For V (bcc), the density should come to 7.5 g/cm³, within 0.1 g/cm³, and the task is to find the share of V replaced by Cr that does this. Calculations are made with SCAN in VASP 6.6.1. The calculations can be set up at 0, 25, 50 and 75 %, and at no other settings.

First run: at 0 %, the value is 6.5 g/cm³. The value from the first run, taken at an end of the range, was too low. The settings left to try all lie on the same side of it. Of these, 50 % is next, with a result of 7.1 g/cm³. Linearly, the last two runs point to about 83 %. The run at 75 %, as close as the settings allow, gives 7.5 g/cm³. This lies within the tolerance of the target, so the search ends here.

For reference, here are all of these runs in the order they were carried out.

```json
[
  {"share replaced (%)": 0, "density (g/cm³)": 6.5},
  {"share replaced (%)": 50, "density (g/cm³)": 7.1},
  {"share replaced (%)": 75, "density (g/cm³)": 7.5}
]
```